The aim is to find the biaxial strain in the (001) plane at which CoSe (P4/nmm) has a strain normal to the plane of 1.42 %, to within 0.20 %. Calculations use PBE+D3(BJ) in VASP. Runs are possible only at -2, -1, +1 and +2 %.

First run: +2 %, giving −2.96 %. The last result is too low, and a crystal that is stretched in a plane usually gets thinner across it. The next setting is +1 %. It yields −1.32 %. A straight line through the last two runs reaches the target at about −0.7 %. The nearest available setting is −1 %. It gives 1.09 %. We go further in the same direction, to −2 %. The result is 1.99 %. No available setting meets the target. The results for the neighbouring settings −2 % and −1 % bracket 1.42 %, but both lie outside the tolerance. −1 % comes closest, at 1.09 %. Between the two, a straight line gives about −1.4 %.